The search concerns MgSiAs2O8 (Amm2): which strain along [010] under uniaxial stress gives a volume per atom of 11.078 Å³, within 0.010 Å³? It is carried out with PET-MAD-S 1.6 in UPET 0.3.1. Only the settings -2, -1, 0, +1 and +2 % can be used for runs.

The first run is made at +1 %. Result: 11.195 Å³. The value so far is too high. Since stretching a crystal usually gives it more volume, -1 % was run next. It gave 11.085 Å³. The target is reached within the tolerance, and the search is stopped.